NbPb2SbO6 (Amm2): finding the biaxial strain in the (010) plane that gives a chosen density

We seek the biaxial strain in the (010) plane at which the density of NbPb2SbO6 (Amm2) comes to 6.13 g/cm³, within 0.01 g/cm³. Each run is a calculation with PBE in Quantum ESPRESSO. The available runs are limited to -1, 0, +1 and +2 %.

The search starts at -1 %, where the value is 6.33 g/cm³.

The value so far is too high. It is known that stretching a crystal usually lowers its density. The next setting is therefore +1 %, on the side this points to. It gives 6.14 g/cm³.

This value is close enough to the target of 6.13 g/cm³. No further run is needed.